Search over biaxial strain in the (0001) plane for a prescribed density of CaAgGe (P-62m)

This search determines the biaxial strain in the (0001) plane that brings the density of CaAgGe (P-62m) to 5.797 g/cm³, within 0.004 g/cm³. Calculations use vdW-DF-C09 and are performed in SIESTA. Runs are available only at the following settings: 0, +0.5, +1 and +1.5 %.

At 0 %, the calculated value is 5.854 g/cm³. As stretching a crystal usually lowers its density, a value that is too high indicates on which side to continue. The next run uses +0.5 % and yields 5.826 g/cm³. Assuming a linear dependence between the last two runs gives +1.02 %. The closest setting available, +1 %, yields 5.797 g/cm³. This is within the tolerance, and the search ends.